**Finding the strain along [100] under uniaxial stress that gives SiGeO4 (C2) a target volume per atom**

This search looks for the strain along [100] under uniaxial stress that brings the volume per atom of SiGeO4 (C2) to 15.823 Å³ within 0.010 Å³, using GPAW with PBE. Only the following settings are available for runs: -1.5, -0.75, 0, +0.75 and +1.5 %.

We start at 0 % and get 15.932 Å³. So far the value is too high, and stretching a crystal usually gives it more volume. That points to -0.75 % as the next setting, and it gives 15.879 Å³.

A straight line through the last two runs reaches the target at about -1.54 %. The nearest available setting is -1.5 %, which gives 15.828 Å³. This is within the tolerance of the target, so the search stops here.

The runs described above are collected below in the order they were made.

<table>
<tr><th>strain (%)</th><th>volume per atom (Å³)</th></tr>
<tr><td>0</td><td>15.932</td></tr>
<tr><td>-0.75</td><td>15.879</td></tr>
<tr><td>-1.5</td><td>15.828</td></tr>
</table>